Among 10 crystals of space group Cm that contain oxygen, which reaches a Young's modulus of 115.31 GPa to within 5.00 GPa? SevenNet 0.13.0 calculations with SevenNet-l3i5, one candidate at a time, will tell. The candidates and their volumes per atom, as obtained in earlier calculations:

\begin{tabular}{lr}
\hline
candidate & volume per atom (Å³) \\
\hline
ScZn2Al3O8 & 10.568 \\
Rb6ScAlO6 & 21.557 \\
Zn4CdCuO6 & 13.043 \\
Zn2CdNiO4 & 13.421 \\
MgZnSi2O6 & 9.823 \\
Sc2ZrSiO7 & 13.519 \\
LaTi2SbO6 & 12.967 \\
LuAlGa2O6 & 11.785 \\
MgZn2Cd3O6 & 14.525 \\
TaNb2CO2 & 11.016 \\
\hline
\end{tabular}

Guide for the choice: in earlier results for crystals of space group Cm that contain oxygen, the Young's modulus was mostly lower where the volume per atom was larger.

Sc2ZrSiO7 comes first and gives 99.23 GPa. The value falls short of the target, so the next candidate has a smaller volume per atom. LaTi2SbO6, at 12.967 Å³, gives 118.76 GPa. That is the crystal sought. Search complete after two runs.